We want to find the biaxial strain in the (0001) plane at which Sn2Se3S (P-3m1) has a strain normal to the plane of -2.21 %, to within 0.20 %, using MACE-MPA-0+D3(BJ) calculations in MACE. Calculations are available only at the following settings: -3, -1.5, +1.5 and +3 %.

At +1.5 %, the first run gives -0.90 %. The value so far is too high. Since a crystal that is stretched in a plane usually gets thinner across it, the next setting to try is +3 %, which gives -2.08 %. That is close enough to the target of -2.21 %, and the search stops.